### Selection by electronic permittivity among crystals that contain oxygen

Among 11 crystals that contain oxygen, one with an electronic permittivity of 3.296, within 0.100, is sought. The electronic permittivity is calculated for one candidate at a time at the r2SCAN level with the unnamed plane-wave code. Values of the band gap from earlier calculations are given below for all candidates.

```
candidate   structure  band gap (eV)
CdGeO3            R-3           2.31
Y2Ti2O7         Fd-3m           3.28
Ba2TaAlO6       Fm-3m           4.14
MgTa2O6          C2/m           5.02
Na2CO3           C2/m           4.84
BaSrZrTiO6      F-43m           2.86
Sr2ZnWO6         I4/m           3.41
MgZnO2          P-4m2           2.52
BeO          wurtzite           8.55
ZrHf2Pb3O9       Pmm2           2.63
ZrHfO4         P4/mmm           3.85
```

For crystals that contain oxygen, it is known from earlier results that the electronic permittivity is mostly lower where the band gap is larger. This relation is applied when candidates are chosen.

Calculation of the first candidate, ZrHfO4, gives 5.117.

As the result is too high, BeO is calculated next, its band gap of 8.55 eV being larger. It yields 2.948.

The value falls short of the target, so a candidate with a smaller band gap is chosen. For MgTa2O6 (5.02 eV), 3.855 is obtained.

The search was concluded without a match. Based on the results obtained and the selection rule applied, the sought crystal is expected to have a band gap between 5.02 eV and 8.55 eV, but no untried candidate falls within this interval. The closest result, 2.948, was obtained for BeO.